### Pressure needed for a chosen density in NbSiC2 (P6_3mc)

Target: a density of 5.08 g/cm³ for NbSiC2 (P6_3mc), within 0.02 g/cm³. Setting: pressure. Method: r2SCAN in the unnamed code. For this, the options are 0, 4, 8, 12 and 16 GPa, with nothing outside that list.

Run one is at 0 GPa and comes out at 4.88 g/cm³. The current value is too low. It is known that pressure raises the density, so 4 GPa is the sensible next setting. It gives 4.98 g/cm³. The last two runs, joined by a straight line, suggest about 8.0 GPa. At 8 GPa, the nearest setting on offer, the result is 5.07 g/cm³. That is within tolerance of the target, so the search stops here after three runs.

The table below lists every run described above, in the order in which it was made.

```json
[
  {"pressure (GPa)": 0, "density (g/cm³)": 4.88},
  {"pressure (GPa)": 4, "density (g/cm³)": 4.98},
  {"pressure (GPa)": 8, "density (g/cm³)": 5.07}
]
```